Matching a chosen elastic constant C12 within crystals that contain calcium

This search goes through 10 crystals that contain calcium one at a time, calculating the elastic constant C12 with PBEsol in Quantum ESPRESSO 7.5, until one reaches 77.8 GPa within 2.0 GPa.

The table below gives the mean nearest-neighbour distance of every candidate, taken from earlier calculations.

| candidate | mean nearest-neighbour distance (Å) |
|---|---|
| CaAl2Si2 (P-3m1) | 2.5986 |
| CaHfSO2 (P4/mmm) | 2.2979 |
| SrCa2As2 (P-3m1) | 2.9669 |
| Ca2PI (R-3m) | 2.9491 |
| CaYAsS (P4/mmm) | 2.8475 |
| CaYSbS (P4/mmm) | 2.9512 |
| CaYPS (P4/mmm) | 2.8007 |
| Ca2BeN2 (I4/mmm) | 1.8887 |
| Ca3AsBr3 (Pm-3m) | 2.9281 |
| CaMoN2 (P6_3/mmc) | 2.1838 |

As a guide: in earlier results for crystals that contain calcium, a larger mean nearest-neighbour distance usually came with a lower elastic constant C12.

The first candidate is CaYAsS, and its elastic constant C12 comes out as 63.0 GPa.

Below target, hence a candidate with a smaller mean nearest-neighbour distance: CaYPS, with 2.8007 Å, giving 65.6 GPa.

Too low. Moving to a smaller mean nearest-neighbour distance, we try CaAl2Si2 (2.5986 Å), which gives 47.0 GPa.

With CaAl2Si2 the value moved away from the target rather than towards it, which shows that mean nearest-neighbour distance is not the whole story. The search continues. As the result is below the target, the next candidate should have a smaller mean nearest-neighbour distance. CaHfSO2, at 2.2979 Å, comes out at 79.1 GPa.

That matches the target of 77.8 GPa. Search closed after four runs.